The search looks for the strain along [1-100] under uniaxial stress that brings the maximum zone-centre phonon frequency without LO shift of BN (P6_3/mmc) to 1335.66 cm⁻¹ within 2.00 cm⁻¹, using rev-vdW-DF2 calculations in VASP. Calculations can be run at -0.8, 0, +0.8 and +1.6 % and at no other settings.

Starting at 0 %, the result is 1345.59 cm⁻¹. The value is too high. With only one run the direction is unknown, so the next run probes +1.6 % and gives 1323.34 cm⁻¹.

The last two runs give a linear estimate of about +0.71 %, so the next run is at +0.8 %, the nearest available setting. It gives 1334.65 cm⁻¹. The result lies within the tolerance of the target, and the search stops after three runs.